Using the unnamed code with r2SCAN+rVV10, formation energy is calculated candidate by candidate to find which of 9 crystals that contain scandium reaches −0.9972 eV/atom within 0.0600 eV/atom. Earlier calculations give the volume per atom of each candidate, as listed below.

```
candidate            volume per atom (Å³)
ScInSiS (P3m1)                      24.41
YSc2N3 (P-3m1)                      12.37
YSc3AlN5 (R3m)                      11.33
ScGeSbTe4 (R3m)                     30.11
MgSc (CsCl type)                    23.13
Sc4InN5 (Immm)                      11.56
ScInCS (P3m1)                       20.50
Y5Sc3In4N12 (I-4m2)                 13.15
La2ScFeO6 (R-3)                     12.61
```

Earlier results for crystals that contain scandium indicate that those with a larger volume per atom mostly have a higher formation energy, which is used to guide the search.

First in line is MgSc, with a formation energy of −0.0544 eV/atom. Next is Y5Sc3In4N12, whose volume per atom of 13.15 Å³ is smaller. Its result is −1.3695 eV/atom. A larger volume per atom is needed, and ScInCS (20.50 Å³) is calculated next, returning −0.5302 eV/atom. Combining the completed calculations with the search criterion places the volume per atom of the sought crystal between 13.15 Å³ and 20.50 Å³. None of the untested candidates lies within this window. Among the crystals computed so far, Y5Sc3In4N12 came closest, with −1.3695 eV/atom.